The task is to find, among 9 crystals that contain zirconium, a crystal whose formation energy lies within 0.100 eV/atom of -0.612 eV/atom. Candidates are calculated one after the other with LDA in CP2K 2026.2. The table below collects the mean nearest-neighbour distance of the candidates, as found in earlier calculations.

| candidate | structure | mean nearest-neighbour distance (Å) |
|---|---|---|
| ZrTi3N4O2 | Amm2 | 1.8813 |
| ZrMoPBr | Pmm2 | 2.5544 |
| ZrTiSi3Ge | C2 | 2.5892 |
| Cs2ZrF6 | P-3m1 | 2.2158 |
| ZrAl8 | I4/mmm | 2.7994 |
| ZrVSe4 | Pc | 2.5060 |
| ZrO2 | P2_1/c | 2.0701 |
| ZrTi2Pb3O9 | Pm | 1.9998 |
| Zr5C2N3 | R-3m | 2.2691 |

Earlier results for crystals that contain zirconium show that those with a larger mean nearest-neighbour distance mostly have a higher formation energy. This guides the choice of the next candidate.

1. Zr5C2N3 is calculated first. Its formation energy is -1.755 eV/atom.
2. The result lies below the target. The next candidate therefore has a larger mean nearest-neighbour distance: ZrVSe4, at 2.5060 Å, which gives -0.877 eV/atom.
3. The last two results, joined by a straight line, point to a mean nearest-neighbour distance of about 2.5775 Å. Running ZrTiSi3Ge (2.5892 Å), the nearest remaining, gives -0.561 eV/atom.

The search ends here, as this crystal is the one that was looked for.